The target is a lattice parameter a of 8.489 Å for W3Si4Ge2 (Cm), within 0.004 Å. I varied the pressure and calculated each setting with PBEsol in VASP. The settings available to me are 0, 2, 4 and 8 GPa, and nothing in between.

The first run, at 0 GPa, gives 8.574 Å.

The current value is too high. The relevant fact here is that pressure usually shortens the lattice parameters. Following it, the next setting is 4 GPa. That run gives 8.530 Å.

From the last two runs, a linear estimate gives about 7.7 GPa. The closest available choice is 8 GPa. The result there is 8.489 Å.

That is within the tolerance, so the search stops here.